Locating a given net spin moment per atom among crystals of the Cu3Au type

The aim was to find which of 10 crystals of the Cu3Au type had a net spin moment per atom of 0.63 μB, within 0.04 μB. The net spin moment per atom was calculated with PBEsol in PySCF for one candidate at a time. Previously calculated values of the density of states near the Fermi level for the candidates were as follows.

```json
[
  {"candidate": "Fe3Si", "DOS within 0.2 eV of the Fermi level (states/eV per atom)": 0.709},
  {"candidate": "Ni3Pt", "DOS within 0.2 eV of the Fermi level (states/eV per atom)": 1.535},
  {"candidate": "MnNi3", "DOS within 0.2 eV of the Fermi level (states/eV per atom)": 0.964},
  {"candidate": "AlFe3", "DOS within 0.2 eV of the Fermi level (states/eV per atom)": 0.456},
  {"candidate": "GdPt3", "DOS within 0.2 eV of the Fermi level (states/eV per atom)": 0.660},
  {"candidate": "Fe3Ge", "DOS within 0.2 eV of the Fermi level (states/eV per atom)": 0.709},
  {"candidate": "Fe3Sb", "DOS within 0.2 eV of the Fermi level (states/eV per atom)": 0.844},
  {"candidate": "GaFe3", "DOS within 0.2 eV of the Fermi level (states/eV per atom)": 0.425},
  {"candidate": "TmAl3", "DOS within 0.2 eV of the Fermi level (states/eV per atom)": 3.831},
  {"candidate": "FeNi3", "DOS within 0.2 eV of the Fermi level (states/eV per atom)": 0.689}
]
```

Among crystals of the Cu3Au type, a higher density of states near the Fermi level had been found mostly to go with a smaller net spin moment per atom in earlier results. The search made use of this trend. The search began with FeNi3, which gave a net spin moment per atom of 1.20 μB. To lower the result, a candidate with a higher density of states near the Fermi level was selected, namely Ni3Pt (1.535 states/eV per atom). It gave 0.64 μB. The crystal was therefore the one sought, and the search concluded.